I wanted the biaxial strain in the (001) plane at which KY2CuS4 (Cmcm) has a volume per atom of 22.27 Å³, to within 0.03 Å³. To find it, I ran PBEsol in the unnamed code. The only settings available for runs are -1, -0.5, 0, +0.5 and +1 %.

I began with +0.5 % and got 22.09 Å³. The result so far is too low. Since stretching a crystal usually gives it more volume, I moved to +1 %, which gives 22.25 Å³. This lies within the tolerance, which ends the search after two runs.